This search asks which thickness of a film with (100) faces gives NiPtSiGe (Pmn2_1) a surface energy of 1.671 J/m², with a tolerance of 0.007 J/m². The answer comes from a series of calculations with PBEsol in VASP 6.6.1. Only 3.5, 5.2, 7 and 8.7 Å are available as settings for the runs, and any answer must be chosen from among them.

A first run at 3.5 Å gives us 1.367 J/m². Since the first run sat at the edge of the available settings and its value was too low, all remaining candidates lie on one side. Of these, 7 Å comes next, and it gives 1.650 J/m².

The last step went in the right direction but not far enough, so we continue further to 8.7 Å. This gives 1.667 J/m². This is close enough to 1.671 J/m² to count as a match, so no further runs are needed. In total we made three runs.